This section describes a search among 11 films that contain oxygen for an ionisation energy of 6.4 eV, within a tolerance of 0.2 eV. Each candidate was calculated in turn with r2SCAN as implemented in VASP.

For each candidate, the mean nearest-neighbour distance is already known from earlier calculations, as listed below.

| candidate | crystal structure | film | mean nearest-neighbour distance (Å) |
|---|---|---|---|
| In2O3(010) | Pbcn | 5.5 Å | 2.0843 |
| ZrHfO4(010) | Pc | 10.5 Å | 2.0092 |
| RbO(100) | Immm | 6.2 Å | 2.1517 |
| Sr2MgWO6(100) | I4/m | 11.1 Å | 2.0068 |
| HfNbO4(100) | P-42_1m | 9.6 Å | 1.9535 |
| SiGeN2O(010) | Cc | 11.3 Å | 1.6815 |
| TiO2(100) | rutile | 11.5 Å | 1.8829 |
| Sr2PdO3(010) | Immm | 7.9 Å | 2.1688 |
| TiGeO4(001) | P2_1/c | 4.9 Å | 1.8073 |
| HfSiO4(100) | P-42_1m | 4.5 Å | 1.6820 |
| LiBO2(010) | P2_1/c | 4.4 Å | 1.3987 |

Among films that contain oxygen, a larger mean nearest-neighbour distance mostly goes with a lower ionisation energy, according to earlier results. This guides which candidate to try next. Starting with LiBO2(010), we obtain an ionisation energy of 7.8 eV. Too high a value calls for a larger mean nearest-neighbour distance. The next candidate is HfSiO4(100), at 1.6820 Å, and it gives 8.5 eV. With HfSiO4(100), the result went the wrong way, which means the mean nearest-neighbour distance is not all that counts. We nevertheless continue the search. Since the result is too high, we moved to a larger mean nearest-neighbour distance and calculated TiO2(100) (1.8829 Å), obtaining 8.0 eV. Since the result is too high, we moved to a larger mean nearest-neighbour distance and calculated In2O3(010) (2.0843 Å), obtaining 6.5 eV. The search is complete: this is the crystal being looked for.